The question is at which pressure the density of AlIr (CsCl type) reaches 14.06 g/cm³, within 0.02 g/cm³. I answered it with PBEsol calculations in the unnamed code. Only the following settings are available for the runs: 0, 2, 4, 6 and 8 GPa.

At 0 GPa the result is 13.63 g/cm³.
At this point the result is too low. The physics helps here: pressure raises the density. So 2 GPa is the sensible next step, and it returns 13.73 g/cm³.
From the last two results, a straight line hits the target at roughly 8.6 GPa. The nearest setting, 8 GPa, gives 14.05 g/cm³.
That is within the tolerance, so the search stops here.